Question: which of the 10 crystals that contain tungsten reaches a density of states near the Fermi level of 0.257 states/eV per atom, within 0.020 states/eV per atom? It is answered by calculating one candidate at a time with HSE06 in the unnamed code. Known volumes per atom of the candidates, from earlier calculations, are listed below.

```
candidate   structure  volume per atom (Å³)
RhIrW6           Pm-3                  15.4
WMo3N4          P-3m1                   9.8
WMoN2            P3m1                  11.5
VW3CN3           P3m1                   9.7
NbW              Cmmm                  16.6
CoPt2W2Si4       P3m1                  15.6
Ti4W5           P-3m1                  16.0
Cu8W           I4/mmm                  12.5
ZrNb2WN4         P3m1                  10.6
W3Si4          I4/mmm                  13.7
```

For crystals that contain tungsten, earlier results suggest that a larger volume per atom mostly comes with a higher density of states near the Fermi level. The candidates are picked with this in mind.

The search begins with ZrNb2WN4, which gives 0.320 states/eV per atom. That is too high, so a crystal with a smaller volume per atom comes next: WMo3N4, with a volume per atom of 9.8 Å³. It gives 0.270 states/eV per atom. This is the crystal that was looked for, so the search ends here.